The question is at which biaxial strain in the (001) plane the density of BAs (zinc blende) reaches 5.23 g/cm³, within 0.02 g/cm³. We answer it with GFN1-xTB calculations in tblite. Runs exist for -3, -1.5, 0, +1.5 and +3 %. Those are the only settings we can pick from.

The first run, at 0 %, gives 5.45 g/cm³. The value so far is too high. We know that stretching a crystal usually lowers its density, so the next setting should lie on the side that corrects this. That points to +3 %, which gives 5.23 g/cm³. That meets the target of 5.23 g/cm³ within the tolerance. The search took two runs in total.